# Matching a target mean nearest-neighbour distance within crystals that contain germanium

Which of 14 crystals that contain germanium reaches a mean nearest-neighbour distance of 3.13 Å within 0.04 Å? We answer this by calculating each candidate in turn with PBE in GPAW. The table lists the mean atomic mass of each candidate, which is already known.

<table>
<tr><th>candidate</th><th>structure</th><th>mean atomic mass (u)</th></tr>
<tr><td>Ge7Pb3C2</td><td>Cm</td><td>96</td></tr>
<tr><td>Ag2GeS3</td><td>Cmc2_1</td><td>64</td></tr>
<tr><td>Si3GeSnC3</td><td>Pmm2</td><td>39</td></tr>
<tr><td>SiGe11</td><td>P3m1</td><td>69</td></tr>
<tr><td>Sc2GeTe2Se2</td><td>Pmm2</td><td>82</td></tr>
<tr><td>Si8Ge3Sn</td><td>Cm</td><td>47</td></tr>
<tr><td>PdRuGe2</td><td>P2_1</td><td>88</td></tr>
<tr><td>Cs2Ge2I3Br3</td><td>Pmmm</td><td>103</td></tr>
<tr><td>ZrTaSiGe</td><td>Pmm2</td><td>93</td></tr>
<tr><td>NbSi4Ge6Sn</td><td>C222</td><td>63</td></tr>
<tr><td>MgZnSiGeO6</td><td>R3</td><td>29</td></tr>
<tr><td>Mg4Si3GeN8</td><td>P1</td><td>23</td></tr>
<tr><td>MgGeN2</td><td>P3m1</td><td>31</td></tr>
<tr><td>Ge2SiN4</td><td>R3m</td><td>33</td></tr>
</table>

Among crystals that contain germanium, a higher mean atomic mass mostly goes with a larger mean nearest-neighbour distance, according to earlier results. The search uses this to pick the next candidate.

We begin with Ge2SiN4, which gives 1.89 Å.

The value falls short, so we move to Cs2Ge2I3Br3, with a higher mean atomic mass of 103 u. It returns 3.11 Å.

That matches the target of 3.13 Å, and the search stops after two runs.